PBE+D3 calculations in CP2K 2026.2 are used to find, among 10 crystals of space group P-4m2, one with a volume per atom of 25.05 Å³. A result within 0.40 Å³ counts as a match. Candidates are calculated one by one.

The table below gives the known mean atomic mass of every candidate.

```
candidate   mean atomic mass (u)
CdHgBr4                      105
CdHgI4                       137
In2SbAs                      107
HgCdSe2                      118
LiAlBr4                       59
LiAgSnSb2                     95
AlGaBi2                      129
Ga2AsP                        61
Cd2SeS                        84
AlGa2InAs4                    73
```

For crystals of space group P-4m2, the mean atomic mass and the volume per atom mostly rise together. Earlier results show this. The choice of the next candidate follows it.

AlGaBi2 is calculated first. It gives 32.69 Å³.

Too high. LiAgSnSb2 is chosen next for its lower mean atomic mass of 95 u. The result is 27.85 Å³.

A linear estimate from the last two results gives a mean atomic mass of about 75 u. The closest remaining candidate is AlGa2InAs4, at 73 u. The result is 24.68 Å³.

That is close enough to 25.05 Å³. This crystal is the one looked for.